**Search over biaxial strain in the (0001) plane for the maximum zone-centre phonon frequency without LO shift of LiTaO3 (R3c)**

Target: maximum zone-centre phonon frequency without LO shift of 899.3 cm⁻¹ for LiTaO3 (R3c), within 0.6 cm⁻¹. Setting to vary: biaxial strain in the (0001) plane. Calculations with PBEsol in the unnamed plane-wave code. We can compute at -1.2, 0, +1.2 and +2.4 % and at no other settings.

Run 1, at 0 %, gives 903.4 cm⁻¹. Too high. Probe at +2.4 % to find the direction. It gives 896.2 cm⁻¹.

From a straight line through the last two results: about +1.4 %. Nearest setting, +1.2 %, gives 899.5 cm⁻¹. This meets the target of 899.3 cm⁻¹. Done after three runs.